### Identifying a crystal with a given minimum direct gap among crystals that contain silicon

Objective: one of 10 crystals that contain silicon with a minimum direct gap of 4.9 eV, to within 0.2 eV. Method: rSCAN in VASP, one candidate per run. Geometries were taken from a preceding LDA relaxation. The mean atomic mass of each candidate is known beforehand and listed below.

```
candidate   structure  mean atomic mass (u)
ZnCu2SiS4       I-42m                 43.60
TiSi3O8            C2                 21.68
Mg2SiGeN4          Pc                 25.67
SiGeO4           P2_1                 27.45
SiGe7            P3m1                 67.06
ZnCu2SiTe4      I-42m                 91.37
Ca4SiIBr3       P-43m                 61.67
Si3N4           I-43d                 20.04
Si3GeO8            C2                 23.74
Sr4SiIBr3       P-43m                 82.80
```

The selection is guided by earlier results for crystals that contain silicon: in these, the minimum direct gap mostly falls as the mean atomic mass rises. The first candidate, Sr4SiIBr3, gives a minimum direct gap of 0.5 eV. The last value lies below the target. Moving to a lower mean atomic mass, SiGeO4 (27.45 u) is calculated, and 5.0 eV is obtained. This crystal meets the criterion. The search ends after two runs.